A search for a wanted formation energy among crystals that contain gallium

There are 12 crystals that contain gallium to choose from. The aim is a formation energy of −0.354 eV/atom, within 0.060 eV/atom. Candidates are calculated one after the other with r2SCAN in VASP.

The table below gives the volume per atom for each candidate. These values come from earlier calculations.

| candidate | structure | volume per atom (Å³) |
|---|---|---|
| Ga2SeS2 | Imm2 | 22.88 |
| Ga3TlS4 | I422 | 22.69 |
| GaIn3As3P | Pmm2 | 26.29 |
| Al2GaInP4 | R3m | 21.67 |
| ScAlGa2In4O12 | P1 | 12.12 |
| GaAlP2 | Pmn2_1 | 20.38 |
| GaAgHg2Te4 | I-42m | 33.05 |
| YSc6GaN8 | P-1 | 11.68 |
| AlGa2SbN2 | P3m1 | 16.39 |
| AlGaInTe3 | C2/m | 27.23 |
| AlGaCdTe4 | I-4 | 32.98 |
| GaH2F | P4/mmm | 11.21 |

Among crystals that contain gallium, a larger volume per atom mostly goes with a higher formation energy. Earlier results show this. We use it to choose the next candidate.

We start with Ga2SeS2. The calculation gives −0.767 eV/atom. Since the result is too low, the next candidate has a larger volume per atom. It is AlGaInTe3, whose volume per atom is 27.23 Å³. The calculation gives −0.286 eV/atom. The last two results define a straight line. That line reaches the target at a volume per atom of about 26.62 Å³. Of the candidates left, GaIn3As3P is nearest (26.29 Å³). It yields −0.383 eV/atom. The value meets the target of −0.354 eV/atom. The search ends with this crystal.